At what biaxial strain in the (001) plane does SiGe (P2_1/m) reach a volume per atom of 22.1 Å³, within 0.1 Å³? I addressed this with a series of PBEsol calculations in GPAW. Calculations can be carried out only at the following settings: -2, -1, 0, +1 and +2 %.

I began at 0 % and obtained 21.4 Å³.

It is known that stretching a crystal usually gives it more volume. As my value so far was too low, I moved to +1 %, where the calculation gave 21.8 Å³.

The last two runs, joined by a straight line, point to about +1.7 %. At +2 %, the closest available setting, I obtained 22.1 Å³.

This lies within the tolerance around the target of 22.1 Å³, so I ended the search after three runs.

For reference, I give every run in the following table, in the order in which it was performed.

| strain (%) | volume per atom (Å³) |
|---|---|
| 0 | 21.4 |
| 1 | 21.8 |
| 2 | 22.1 |